The substitution energy across point defects in crystals that contain oxygen and how to hit a target

Using the unnamed code with r2SCAN+rVV10, we calculate the substitution energy of 16 point defects in crystals that contain oxygen one at a time until one comes within 0.400 eV of 8.963 eV.

Earlier calculations give the change in volume per atom of each candidate, as listed below.

```
candidate	crystal structure	defect	change in volume (%)
LuScAl2O6	P-3m1	F-doped, cell of 30 atoms	1.1
Ta2O5	C2/c	Bi-doped, cell of 28 atoms	1.4
SnO	P4/nmm	Tl-doped, cell of 32 atoms	-0.3
LiNbO3	R3c	Pd-doped, cell of 70 atoms	1.3
LiO	P6_3/mmc	Na-doped, cell of 72 atoms	1.7
La2O3	P-3m1	Sc-doped, cell of 45 atoms	-0.8
K2BrClO6	R3m	Se-doped, cell of 40 atoms	0.4
Sr2NbAlO6	Fm-3m	Pb-doped, cell of 40 atoms	5.5
BiVO4	I4_1/a	Ge-doped, cell of 24 atoms	-1.3
LaAlO3	R-3c	Pd-doped, cell of 40 atoms	2.8
MgZn2Hg3O6	P3m1	Ga-doped, cell of 36 atoms	-0.1
NiMoO4	P2/c	Ga-doped, cell of 24 atoms	-0.2
BaTiO3	Amm2	S-doped, cell of 40 atoms	4.1
Y3BiO3	C2/m	Se-doped, cell of 28 atoms	4.3
In2Si2O7	C2/m	Bi-doped, cell of 33 atoms	1.7
MoO3	P2_1/m	N-doped, cell of 32 atoms	0.4
```

Earlier results for point defects in crystals that contain oxygen show that those with a larger change in volume per atom mostly have a higher substitution energy, which helps guide the choice here. Our first calculation, for Ga-doped NiMoO4, yields -1.323 eV. The last result is too low, which points to a crystal with a larger change in volume per atom. For Pb-doped Sr2NbAlO6, with 5.5 %, we get 9.210 eV. That settles it: this is the crystal the search set out to find.